From a set of 9 crystals of four elements, a crystal with a band gap of 4.50 eV, allowing a deviation of 0.20 eV, is to be found. Each candidate is calculated individually in VASP at the r2SCAN level. Prior to these calculations, all structures were relaxed with LDA. For all candidates, the mean atomic mass is available in advance, as listed below.

```
candidate          mean atomic mass (u)
HgPbSeS (P3m1)                      130
CrMoSe2C2 (P2/m)                     55
Al2InBAs4 (Pm)                       60
Ca2TaAlO6 (I4/m)                     38
ZrHfSi2O8 (I-4m2)                    38
EuSiCO (P3m1)                        52
Cd6TeSe2S3 (Cm)                      88
HfGeSn2O8 (Cmm2)                     51
Pd4Ge2SnPb (Cc)                     112
```

In earlier results for crystals of four elements, the band gap is mostly smaller when the mean atomic mass is higher. The selection of candidates is based on this. The first candidate is Pd4Ge2SnPb, for which a band gap of 0.00 eV is obtained. This result is below the target, so a crystal with a lower mean atomic mass is taken next: Ca2TaAlO6, whose mean atomic mass is 38 u. It gives 4.60 eV. This is within the tolerance around the target of 4.50 eV, so this crystal is the one sought. The search is ended after two runs.